This record addresses the following question: which of 12 crystals of space group P4/mmm has a density of 13.7 g/cm³, within 0.4 g/cm³? The density is calculated for one candidate at a time with PBE in VASP.

For every candidate, the mean atomic mass is available in advance, as shown here.

| candidate | mean atomic mass (u) |
|---|---|
| KNiF3 | 30.96 |
| AuBi | 202.97 |
| Ca2VNiO6 | 28.58 |
| Sn2SbI | 121.52 |
| Pb4Te2SeS | 149.38 |
| TaAlW4Mo2 | 141.90 |
| SiGePb4 | 154.92 |
| HfTa | 179.72 |
| TaW | 182.39 |
| CdPb3Te2S2 | 131.67 |
| Ba2NbSbO6 | 58.53 |
| Mn2TeSe | 79.11 |

Among crystals of space group P4/mmm, a higher mean atomic mass has mostly gone with a higher density in earlier results, and the search uses this as a guide. The first calculation, for KNiF3, yields 3.8 g/cm³. Too low, so the search moves to a higher mean atomic mass. SiGePb4, with 154.92 u, gives 8.4 g/cm³. This result is too low. A crystal with a higher mean atomic mass is therefore next. This is AuBi, with a mean atomic mass of 202.97 u. It gives 13.9 g/cm³. This crystal is the one that was sought, and the search ends here.